At what biaxial strain in the (010) plane does Si10GeSn (Cm) have a mean nearest-neighbour distance of 2.3671 Å, within 0.0020 Å? Calculations with MACE-MPA-0 in MACE answer this. Runs exist for -3.6, -2.4, -1.2 and 0 % only.

A first calculation at 0 % returns 2.3825 Å.

So far the result is too high, and stretching a crystal usually moves its atoms apart. The search therefore moves to -2.4 %, which gives 2.3532 Å.

A straight line through the last two runs reaches the target at about -1.3 %. The nearest available setting is -1.2 %, which gives 2.3680 Å.

With that, the result lies within the tolerance, and the search stops after three runs.